We look for a density of 6.43 g/cm³, within 0.20 g/cm³, among 13 crystals that contain copper. Each candidate is calculated in turn with PBEsol in Quantum ESPRESSO 7.5.

We already have the mean atomic mass for all candidates, as listed here.

```json
[
  {"candidate": "BeCu (CsCl type)", "mean atomic mass (u)": 36.28},
  {"candidate": "MgCu (P4mm)", "mean atomic mass (u)": 43.93},
  {"candidate": "CuS (Cccm)", "mean atomic mass (u)": 47.80},
  {"candidate": "Cu2As (P4/nmm)", "mean atomic mass (u)": 67.34},
  {"candidate": "Cu2SnTe3 (Imm2)", "mean atomic mass (u)": 104.77},
  {"candidate": "AlCuGe (half-Heusler)", "mean atomic mass (u)": 54.39},
  {"candidate": "Cu2PdPtO4 (P2/m)", "mean atomic mass (u)": 61.57},
  {"candidate": "ZrInCu2 (Heusler)", "mean atomic mass (u)": 83.28},
  {"candidate": "NiCu2Hg (P4/mmm)", "mean atomic mass (u)": 96.59},
  {"candidate": "Cu3SbS4 (I-42m)", "mean atomic mass (u)": 55.08},
  {"candidate": "LiTa2CuO6 (R32)", "mean atomic mass (u)": 52.84},
  {"candidate": "ZnCdCu4Pb2Te8 (Amm2)", "mean atomic mass (u)": 116.70},
  {"candidate": "CuRu (P4/mmm)", "mean atomic mass (u)": 82.31}
]
```

The choice is guided by a trend seen earlier for crystals that contain copper. Those with a higher mean atomic mass mostly show a higher density.

The search begins with ZrInCu2, whose density is 8.70 g/cm³.

The result is too high. We move to a crystal with a lower mean atomic mass, Cu2PdPtO4 (61.57 u), which gives 9.36 g/cm³.

For Cu2PdPtO4 the value went the wrong way. This shows that mean atomic mass is only a rough guide, and the search continues. Since the value lies above the target, we take BeCu, whose mean atomic mass is lower at 36.28 u. Its result is 6.39 g/cm³.

So this crystal meets the target 6.43 g/cm³, and no further candidates need to be checked.